A target band gap of 0.93 eV, with a tolerance of 0.01 eV, is set for Mo4SeS7 (Cm). The required strain along [010] under uniaxial stress is located by calculations with r2SCAN+rVV10 in VASP 6.6.1. The geometries used here were obtained from an earlier relaxation with r2SCAN+D3(BJ). No settings other than 0, +0.5, +1 and +1.5 % can be used for runs.

The initial calculation is performed at +1 % and yields 0.86 eV. The value lies below the target. To establish the direction, a further run is made at +0.5 %, which gives 0.90 eV.

A linear estimate from the last two runs places the target at about +0.12 %. The run is made at 0 %, the nearest available setting, and gives 0.93 eV. The result is close enough to 0.93 eV, so the search is ended. In total, three runs were made.